## Picking one of the crystals of space group P-4m2 by its density

Take 11 crystals of space group P-4m2. We look for a density of 2.96 g/cm³, with a tolerance of 0.20 g/cm³. We calculate one crystal after another with PBEsol in VASP.

Each candidate comes with a known mean atomic mass. The table shows these values.

| candidate | mean atomic mass (u) |
|---|---|
| AlSbP2 | 52.67 |
| GaBSb2 | 81.01 |
| AlBSb2 | 70.33 |
| MgCd3O4 | 53.19 |
| Si6GeSn4C | 60.67 |
| Si7Sn | 39.41 |
| HfSn3O8 | 55.22 |
| TaVO4 | 49.31 |
| Lu2O3 | 79.59 |
| ZnS3 | 40.39 |
| HfTaO4 | 70.57 |

For crystals of space group P-4m2, a higher mean atomic mass mostly goes with a higher density. That is what earlier results show. So it guides which candidate we pick.

The search begins with AlSbP2. Its density is 3.58 g/cm³. The result is too high, so the next mean atomic mass should be lower. TaVO4 has 49.31 u. It gives 8.35 g/cm³. The result for TaVO4 moved away from the target. That goes against the rule of thumb. So the mean atomic mass is not all that matters. Since the last result was too high, a candidate with a lower mean atomic mass was taken. For Si7Sn (39.41 u), 3.03 g/cm³ was obtained. This meets 2.96 g/cm³ within the tolerance. So the search has found its crystal.